### Choice of a crystal with a prescribed volume per atom from crystals of space group Pm-3m

I searched 17 crystals of space group Pm-3m for a volume per atom of 22.4 Å³ within 0.8 Å³. The volume per atom of each candidate was computed individually with vdW-DF-C09 in SIESTA 5.4.2.

The following table gives the known mean atomic mass for every candidate.

| candidate | mean atomic mass (u) |
|---|---|
| MgSc3O | 35.0 |
| Ca3SiN | 32.5 |
| ZnCu3O4 | 40.0 |
| Ti3NiSi8 | 35.6 |
| Mg3VO4 | 23.5 |
| Ca3SnN | 50.6 |
| Ti3CrN4 | 31.5 |
| Mn4N | 46.8 |
| Ge | 72.6 |
| SrB6 | 21.8 |
| ZrTi3N4 | 36.4 |
| Ca3SiO | 32.9 |
| S | 32.1 |
| CaPb3Se4 | 122.2 |
| Zn3SbAs | 78.6 |
| Ca3SbAs | 63.4 |
| HfTi3N4 | 47.3 |

In earlier results for crystals of space group Pm-3m, those with a higher mean atomic mass mostly had a larger volume per atom. I relied on this when choosing the next candidate.

I began with ZnCu3O4, which gave 9.3 Å³.

To bring the value up, I chose Ge, whose mean atomic mass is higher at 72.6 u. Its result was 19.8 Å³.

From the last two results, a linear estimate pointed to a mean atomic mass of about 80.7 u. Among the remaining candidates, Zn3SbAs was closest, with 78.6 u, and its result was 22.0 Å³.

This crystal is the one that was sought, and the search ended after three runs.